Finding the pressure that gives Zn3P2 (Pn-3m) a set volume per atom

Task: find the pressure at which the volume per atom of Zn3P2 (Pn-3m) reaches 16.992 Å³ within 0.090 Å³, using PET-OMAD-S calculations in UPET 0.3.1. The search is restricted to the settings 0, 4, 8 and 12 GPa.

First, at 0 GPa, the result is 17.739 Å³.
The current value is too high. As pressure lowers the volume per atom, 8 GPa is the setting to try next. It gives 16.369 Å³.
A linear estimate puts the target at about 4.4 GPa, so 4 GPa is next and gives 16.998 Å³.
This lies within the tolerance. Done after three runs.